## Selecting among crystals of space group C2/m by effective electron mass

Calculations with VASP at the revTPSS level are applied to 8 crystals of space group C2/m, one at a time, to find a crystal whose effective electron mass is 0.899 mₑ within 0.008 mₑ. The crystal structures used here had previously been relaxed with r2SCAN. The table below lists the band gap of each candidate, taken from earlier calculations.

\begin{tabular}{lr}
\hline
candidate & band gap (eV) \\
\hline
YScIn2N4 & 1.80 \\
HfSi3O8 & 3.58 \\
ScAlIn2N4 & 1.46 \\
ScGaIn2N4 & 0.79 \\
RbAuCl3 & 0.83 \\
RbAuI3 & 0.77 \\
Cd3SiGe2N6 & 0.55 \\
HfSn3O8 & 2.13 \\
\hline
\end{tabular}

The choice of candidates was guided by earlier results for crystals of space group C2/m, in which a larger band gap is mostly accompanied by a larger effective electron mass.

The first calculation, for YScIn2N4, returns 0.187 mₑ. Since the target is undershot, the next candidate is HfSi3O8, whose band gap is larger at 3.58 eV, and it returns 0.901 mₑ. As this result meets the target within the tolerance, this crystal is the one being looked for, and the search was complete after two runs.